Target: a lattice parameter a of 3.12 Å, tolerance 0.05 Å, among 11 crystals of space group P-4m2 that contain carbon. The calculations use PBE in Quantum ESPRESSO and treat one candidate at a time. For every candidate, the mean atomic mass is known in advance:

```
candidate    mean atomic mass (u)
SiSnC2                         43
TiSiC2                         25
NbSiC2                         36
Sc2Cu3Ru3C2                    61
VSiC2                          26
TaSiC2                         58
Sc3V3Tl2C2                     72
La3V3Tl2C2                    100
Nb3Ga2Fe3C2                    61
Ge3C                           57
V3Ga2Fe3C2                     48
```

Earlier results for crystals of space group P-4m2 that contain carbon show a trend: the mean atomic masses and lattice parameters a mostly rise together. This trend steers the choice of the next candidate.

For Ge3C, the first candidate, the calculation gives 3.64 Å. That is too high, so the next candidate has a lower mean atomic mass: NbSiC2, at 36 u. It gives 3.21 Å. The last two results, joined by a straight line, call for a mean atomic mass near 32 u. Among the candidates left, VSiC2 at 26 u comes nearest and gives 3.13 Å. The value falls within the tolerance, which makes this the crystal the search looks for.